Here 12 crystals of space group P2/m are searched for a volume per atom of 17.86 Å³, within 0.30 Å³, with one candidate at a time calculated by rev-vdW-DF2 in VASP. For every candidate the mean atomic mass is already known, as listed below.

```
candidate   mean atomic mass (u)
ReSnSe4                      103
HfWTe4                       145
PdWSe2S2                      85
ReSnS4                        72
PdMoTe4                      119
PdPtSe4                      103
Bi4Te4SO                     139
HfSnTe2S2                    103
MnPtS4                        63
PtSnTe2S2                    106
ZrHfTa2Se8                   105
ReSnTe4                      136
```

The choice is guided by earlier results for crystals of space group P2/m: in these, a higher mean atomic mass mostly comes with a larger volume per atom.

1. The search starts with PdWSe2S2, which gives 20.22 Å³.
2. Next, because the value is too high, comes ReSnS4, whose mean atomic mass of 72 u is lower. Its result is 20.11 Å³.
3. Too high a result calls for a lower mean atomic mass, and MnPtS4, with 63 u, gives 17.79 Å³.

Since this is within the tolerance of the target value, this crystal is the one that was looked for, found after three runs.